Among 9 crystals of space group F-43m that contain oxygen, the crystal with a band gap of 4.605 eV, within 0.100 eV, was searched for by calculating candidates individually with HSEsol in VASP. The structures were not relaxed in this step but had already been optimised with PBEsol. For each candidate the mean atomic mass is already available, and the values are listed below.

| candidate | mean atomic mass (u) |
|---|---|
| Rb2AlGaO4 | 41.45 |
| MgZnAl4O8 | 23.26 |
| SrMgHfTiO6 | 43.43 |
| BaSrHfTiO6 | 54.73 |
| Mg4ZrSnO8 | 31.08 |
| ZrSiO4 | 30.55 |
| TiSiO4 | 23.32 |
| SiCO4 | 17.35 |
| Mg4TiSnO8 | 27.98 |

Earlier data for crystals of space group F-43m that contain oxygen suggest that the mean atomic mass and the band gap vary in opposite directions: where the mean atomic mass is higher, the band gap is mostly smaller. The choice of candidates followed this pattern.

1. The initial candidate was MgZnAl4O8, whose band gap came out at 6.220 eV.
2. Since the value was too high, Rb2AlGaO4 was calculated next, its mean atomic mass of 41.45 u being higher. The result was 4.620 eV.

This crystal thus satisfies the target of 4.605 eV and concludes the search.